# Search over strain along [100] under uniaxial stress for a target uniaxial stress in Ba2TiNbO6 (P4/mmm)

Goal: a uniaxial stress of -2.388 GPa (within 0.500 GPa) for Ba2TiNbO6 (P4/mmm), reached by changing the strain along [100] under uniaxial stress. Calculations were done with PBE in VASP. Only the settings -2, -1, +1 and +2 % were available for the runs.

We started at +2 %, which gave 4.563 GPa. Because more stretching needs more tensile stress and the last result was too high, the next setting followed directly: +1 %. Its run gave 2.393 GPa.

A straight line through the last two runs reached the target at about -1.2 %. The nearest available setting was -1 %, which gave -2.638 GPa. That result met the target of -2.388 GPa, and no further runs were made.